At what strain along [001] under uniaxial stress does the density of LuF3 (ReO3 type) come to 4.973 g/cm³, within 0.008 g/cm³? Calculations with MACE-MPA-0 in MACE answer this. The available settings are limited to -1.2, 0, +1.2 and +2.4 %.

Our first try is at 0 %, which gives 5.025 g/cm³. Our current value is too high, and stretching a crystal usually lowers its density. The search therefore moves to +1.2 %, which gives 4.972 g/cm³. This is close enough to the target, and no further runs are needed.